The question addressed here is which strain along [001] under uniaxial stress gives W5Si3 (I4/mcm) a mean nearest-neighbour distance of 2.5057 Å, to within 0.0007 Å. Runs are carried out with PBEsol in VASP. Calculations can be run only at the following settings: -1, 0, +1 and +2 %.

The first run, at 0 %, gives 2.5101 Å.

It is known that stretching a crystal usually moves its atoms apart. With the present value too high, the search therefore moves to -1 %, which returns 2.5058 Å.

With this the target of 2.5057 Å is met to within tolerance, and no further runs are needed.